### Search of crystals that contain scandium for a wanted refractive index

A crystal with a refractive index of 1.5, within 0.1, was sought among 9 crystals that contain scandium. The refractive index was calculated for one candidate after another with PBE in VASP 6.6.1.

The table below gives the minimum direct gap for each candidate, as obtained in earlier calculations.

```
candidate         minimum direct gap (eV)
ScBN2 (R3m)                         2.607
Ca2ScTaO6 (Pmm2)                    3.064
LaY2ScO6 (R3)                       4.396
Ba2ScTaO6 (Pmm2)                    1.602
ScNbN2O (Cmmm)                      1.541
LiScO2 (P-6m2)                      3.061
LiScN2O7 (C2)                       2.281
ScF3 (ReO3 type)                    6.603
Sr2ScTaO6 (Pmm2)                    1.712
```

The candidates were chosen with the help of earlier results for crystals that contain scandium, in which a larger minimum direct gap mostly goes together with a lower refractive index.

First, LiScO2 was calculated, with a result of 2.0.

Too high a result was obtained, and the next candidate, ScF3, was picked for its larger minimum direct gap of 6.603 eV. Its result is 1.5.

This agrees with the target of 1.5 within the tolerance, and the search was concluded with this crystal. In total, two runs were made.